Runs with PBEsol in the unnamed code are used to find the pressure at which Gd2GaAu2P (P-6m2) reaches a volume per atom of 18.997 Å³. A deviation of up to 0.080 Å³ is accepted. Runs are possible only at 0, 2, 4, 6 and 8 GPa.

We start at 6 GPa. The result is 19.334 Å³. The value so far is too high. We know that pressure lowers the volume per atom. This points to 8 GPa as the next setting. It gives 19.000 Å³. This is close enough to the target of 18.997 Å³. The search is complete.